The target is a surface energy of 2.17 J/m², within 0.07 J/m², among 13 films with (111) faces. Each candidate is calculated in turn with PBEsol, using the unnamed code. Each candidate's mean nearest-neighbour distance, taken from earlier calculations, is shown in the following table.

```json
[
  {"candidate": "TiPt3(111)", "crystal structure": "Cu3Au type", "film": "6.8 Å", "mean nearest-neighbour distance (Å)": 2.692},
  {"candidate": "MnPt3(111)", "crystal structure": "Cu3Au type", "film": "4.5 Å", "mean nearest-neighbour distance (Å)": 2.694},
  {"candidate": "Ti3Ag(111)", "crystal structure": "Cu3Au type", "film": "4.7 Å", "mean nearest-neighbour distance (Å)": 2.729},
  {"candidate": "GdPt3(111)", "crystal structure": "Cu3Au type", "film": "9.4 Å", "mean nearest-neighbour distance (Å)": 2.827},
  {"candidate": "CeAl3(111)", "crystal structure": "Cu3Au type", "film": "14.9 Å", "mean nearest-neighbour distance (Å)": 2.935},
  {"candidate": "FeNi3(111)", "crystal structure": "Cu3Au type", "film": "8.1 Å", "mean nearest-neighbour distance (Å)": 2.414},
  {"candidate": "PdRu3(111)", "crystal structure": "Cu3Au type", "film": "8.7 Å", "mean nearest-neighbour distance (Å)": 2.587},
  {"candidate": "Th3Na(111)", "crystal structure": "Cu3Au type", "film": "5.7 Å", "mean nearest-neighbour distance (Å)": 3.317},
  {"candidate": "NaPb3(111)", "crystal structure": "Cu3Au type", "film": "11.2 Å", "mean nearest-neighbour distance (Å)": 3.292},
  {"candidate": "Mg2Sc6O(111)", "crystal structure": "Fm-3m", "film": "20.8 Å", "mean nearest-neighbour distance (Å)": 2.414},
  {"candidate": "VIr3(111)", "crystal structure": "Cu3Au type", "film": "11.0 Å", "mean nearest-neighbour distance (Å)": 2.591},
  {"candidate": "Cu3Au(111)", "crystal structure": "Cu3Au type", "film": "12.9 Å", "mean nearest-neighbour distance (Å)": 2.590},
  {"candidate": "TiCo3(111)", "crystal structure": "Cu3Au type", "film": "8.2 Å", "mean nearest-neighbour distance (Å)": 2.455}
]
```

Within films with (111) faces, earlier results link a larger mean nearest-neighbour distance to a lower surface energy in most cases, which guides the choice of candidates.

For GdPt3(111), the first candidate, the calculation gives 1.75 J/m². The value is below the target. A candidate with a smaller mean nearest-neighbour distance, TiPt3(111) at 2.692 Å, gives 2.12 J/m². Here the crystal that was looked for is found, and no further candidates are needed.